# Using biaxial strain in the (0001) plane to adjust the volume per atom of V2WMoTe8 (P3m1)

Calculations with rev-vdW-DF2 in VASP 6.6.1 are used to answer one question: at which biaxial strain in the (0001) plane does V2WMoTe8 (P3m1) reach a volume per atom of 25.10 Å³, within 0.03 Å³? Only a fixed set of settings can be run: -1, -0.5, 0, +0.5 and +1 %.

Our first run is at 0 %. It yields 25.24 Å³. Here the result is too high. Since stretching a crystal usually gives it more volume, we can tell where to look rather than guess. The next run uses -1 %, and it yields 24.92 Å³.

Drawing a straight line through the last two results, we expect the target near -0.44 %. We run at -0.5 %, the closest setting available, and obtain 25.08 Å³. That is close enough to 25.10 Å³, and we can stop here.